We ask at which biaxial strain in the (10-10) plane the volume per atom of Si3N4 (P31c) reaches 10.45 Å³ within 0.01 Å³, and answer this with PBEsol calculations in the unnamed plane-wave code. We compute this quantity only at -1.5, -1, -0.5 and 0 %.

We start at −1 % and obtain 10.38 Å³. The value so far is too low. Since stretching a crystal usually gives it more volume, the next run uses −0.5 %, which gives 10.45 Å³. With this value inside the tolerance around the target of 10.45 Å³, the search concludes.